The question is at which share of S replaced by O the Poisson's ratio of ZnS (zinc blende) reaches 0.309, within 0.003. We answer it with PET-OMAD-S calculations in UPET. Runs exist for 0, 25, 50, 75 and 100 %. Those are the only settings we can pick from.

The first run, at 100 %, gives 0.376.

So the opening run was at the edge of the range, and it gave too high a value. There is no room to go further out, which means every remaining candidate is on one side. We take 75 % next and get 0.374.

That step went the right way, but not far enough, so we go further, to 50 %. It gives 0.343.

A linear estimate from the last two points puts the target near 23 %. So we go to 25 %, the closest available setting, and get 0.329.

We moved in the right direction but fell short, so the next run is further on, at 0 %, giving 0.308.

So the result falls within the tolerance, and the search is finished after five runs.

An interpolation between the runs puts an exact 0.309 at roughly 1.2 %.